Finding the pressure at which ZnO (wurtzite) reaches a target longitudinal speed of sound

We want the pressure at which ZnO (wurtzite) has a longitudinal speed of sound of 6.124 km/s, give or take 0.020 km/s. To find it we run PBEsol calculations with Quantum ESPRESSO 7.5. What we have to work with is a fixed set of settings, namely 0, 4, 8 and 12 GPa.

We start at 4 GPa, which gives 6.015 km/s. That is too low, and from a single run we can't tell which way to move, so the second run goes at 8 GPa. It gives 6.114 km/s. That result is within the tolerance, and the search ends.